To find a maximum atomic spin moment of 3.60 μB, within 0.10 μB, among 9 films with (001) faces, we calculate the maximum atomic spin moment of single candidates in turn, with PBEsol in VASP. Earlier calculations give the following values of density of states near the Fermi level for the candidates.

<table>
<tr><th>candidate</th><th>crystal structure</th><th>film</th><th>DOS within 0.2 eV of the Fermi level (states/eV per atom)</th></tr>
<tr><td>SrCaVO4(001)</td><td>–</td><td>13 Å, Ca at the surface</td><td>0.403</td></tr>
<tr><td>AlCo2Ru2(001)</td><td>–</td><td>7 Å, Co at the surface</td><td>1.627</td></tr>
<tr><td>Ni(001)</td><td>fcc</td><td>8.7 Å</td><td>1.692</td></tr>
<tr><td>Ni2Cu(001)</td><td>–</td><td>10 Å, Cu at the surface</td><td>1.240</td></tr>
<tr><td>FeCo5(001)</td><td>P2/m</td><td>6.0 Å</td><td>1.086</td></tr>
<tr><td>CrGeTe2(001)</td><td>Pnnm</td><td>4.0 Å</td><td>0.307</td></tr>
<tr><td>CrAl2FeGe2(001)</td><td>P-4m2</td><td>5.7 Å</td><td>0.658</td></tr>
<tr><td>GdN(001)</td><td>rock salt</td><td>4.9 Å</td><td>0.020</td></tr>
<tr><td>NiPd3(001)</td><td>C2/c</td><td>6.6 Å</td><td>1.779</td></tr>
</table>

For films with (001) faces, earlier results suggest that density of states near the Fermi level and maximum atomic spin moment mostly move in opposite directions. A candidate with a higher density of states near the Fermi level is therefore likely to have a smaller maximum atomic spin moment, and we choose accordingly. First we calculate GdN(001) and find 6.80 μB. This is too high, so we turn to a crystal with a higher density of states near the Fermi level: FeCo5(001), whose density of states near the Fermi level is 1.086 states/eV per atom. It gives 2.46 μB. The last two results, joined by a straight line, reach the target at a density of states near the Fermi level of roughly 0.806 states/eV per atom. CrAl2FeGe2(001), with 0.658 states/eV per atom, is the nearest candidate left, and its result is 2.13 μB. Here the rule of thumb fails: the result for CrAl2FeGe2(001) moved away from the target. The density of states near the Fermi level alone does not fix the outcome, and we keep searching. We fall short of the target, so the next candidate is CrGeTe2(001), with a lower density of states near the Fermi level of 0.307 states/eV per atom. Its result is 3.62 μB. This crystal meets the requirement, which completes the search.